## Identifying, among crystals of space group R3m, a crystal with the required maximum atomic spin moment

There are 8 crystals of space group R3m to choose from, and the aim is a maximum atomic spin moment of 1.57 μB, within 0.09 μB. Each candidate's maximum atomic spin moment is computed separately at the PBE level in SIESTA. The calculations start from structures that had been relaxed with PBEsol.

Previous calculations provide the density of states near the Fermi level for all of the candidates. These values are given below.

| candidate | DOS within 0.2 eV of the Fermi level (states/eV per atom) |
|---|---|
| CoCu2Ag2 | 0.58 |
| MnCuTeSe | 0.25 |
| CrCdTeSe | 0.49 |
| Li4In2CoAu | 0.56 |
| Al2Co2Cu3 | 0.71 |
| Co3NiCu | 0.90 |
| CoCu2Ag3Sn2 | 0.55 |
| Hf2Nb2CrC5 | 0.38 |

In earlier results for crystals of space group R3m, the densities of states near the Fermi level and maximum atomic spin moments have mostly moved in opposite directions, a higher density of states near the Fermi level usually meaning a smaller maximum atomic spin moment. The selection follows this pattern. We begin with CrCdTeSe, which gives 3.82 μB. The next candidate, Co3NiCu, has a higher density of states near the Fermi level, namely 0.90 states/eV per atom, since the last result was too high. Its value is 1.62 μB. This is the crystal that was sought, and the search ends after two runs.